### Target lattice parameter c of NaScO2 (R-3m): determination of the pressure

Calculations with PBEsol in Quantum ESPRESSO 7.5 determine the pressure at which the lattice parameter c of NaScO2 (R-3m) comes to 16.050 Å, within 0.030 Å. Settings other than 0, 2, 4 and 8 GPa are not available.

The search begins at 4 GPa, giving 15.919 Å.

The value so far is too low. Since pressure usually shortens the lattice parameters, the next setting is 2 GPa, which gives 16.050 Å. This meets the target within the tolerance, and no further runs are needed.